### Which of the films that contain copper has the wanted work function?

r2SCAN calculations in VASP, done one candidate at a time, are used to find which of 13 films that contain copper has a work function within 0.03 eV of 4.34 eV. The table below gives the mean nearest-neighbour distance for each candidate, taken from earlier calculations.

```json
[
  {"candidate": "Al2CuIr(110)", "crystal structure": "Cmme", "film": "4.3 Å", "mean nearest-neighbour distance (Å)": 2.49},
  {"candidate": "TiNbCu2(110)", "crystal structure": "P4mm", "film": "6.6 Å", "mean nearest-neighbour distance (Å)": 2.54},
  {"candidate": "Mg2Cu3Si(10-10)", "crystal structure": "P6_3/mmc", "film": "8.6 Å", "mean nearest-neighbour distance (Å)": 2.52},
  {"candidate": "Al3CuPt(11-20)", "crystal structure": "P3m1", "film": "6.3 Å", "mean nearest-neighbour distance (Å)": 2.48},
  {"candidate": "TiCu2(001)", "crystal structure": "Cmcm", "film": "8.7 Å", "mean nearest-neighbour distance (Å)": 2.55},
  {"candidate": "Mg2Cu2SnSb(100)", "crystal structure": "Pmn2_1", "film": "8.7 Å", "mean nearest-neighbour distance (Å)": 2.61},
  {"candidate": "ZnCuTeS(11-20)", "crystal structure": "R3m", "film": "5.7 Å", "mean nearest-neighbour distance (Å)": 2.31},
  {"candidate": "Al3Cu(111)", "crystal structure": "Cu3Au type", "film": "9.0 Å", "mean nearest-neighbour distance (Å)": 2.67},
  {"candidate": "Ti2CuRu(110)", "crystal structure": "P4/mmm", "film": "6.5 Å", "mean nearest-neighbour distance (Å)": 2.57},
  {"candidate": "Al4CuRu(11-20)", "crystal structure": "R-3m", "film": "4.1 Å", "mean nearest-neighbour distance (Å)": 2.43},
  {"candidate": "Al3CuAg(11-20)", "crystal structure": "P3m1", "film": "8.4 Å", "mean nearest-neighbour distance (Å)": 2.52},
  {"candidate": "NiCu2Ag(100)", "crystal structure": "I-4m2", "film": "7.4 Å", "mean nearest-neighbour distance (Å)": 2.51},
  {"candidate": "Cu6Ag(001)", "crystal structure": "C2/m", "film": "17.2 Å", "mean nearest-neighbour distance (Å)": 2.51}
]
```

Among films that contain copper, a larger mean nearest-neighbour distance has mostly gone with a smaller work function in earlier results. This guides which candidate to try next. ZnCuTeS(11-20) is the first candidate. Its result is 5.44 eV. The result is too high. Going to a larger mean nearest-neighbour distance leads us to Ti2CuRu(110) (mean nearest-neighbour distance 2.57 Å), with a result of 4.38 eV. We next take Mg2Cu2SnSb(100), whose mean nearest-neighbour distance of 2.61 Å is closest to the linear estimate of 2.58 Å from the last two results. It gives 4.32 eV. That is within the tolerance, so the search ends with this crystal.